### Finding the biaxial strain in the (0001) plane that gives Zn3HgS4 (P3m1) a chosen band gap

The target is a band gap of 2.003 eV for Zn3HgS4 (P3m1), with a tolerance of 0.005 eV. Runs with evGW0@r2SCAN in VASP 6.6.1 are made at different values of the biaxial strain in the (0001) plane until it is met. The atomic positions and cell shapes had been optimised with r2SCAN in advance. Calculations are available only at -2, -1, 0, +1 and +2 %.

The search begins at 0 %, which yields 2.038 eV. Since the value is too high and one run gives no trend, a further run follows at -1 %. It gives 2.006 eV. With this value the target is reached within the tolerance. The search is complete.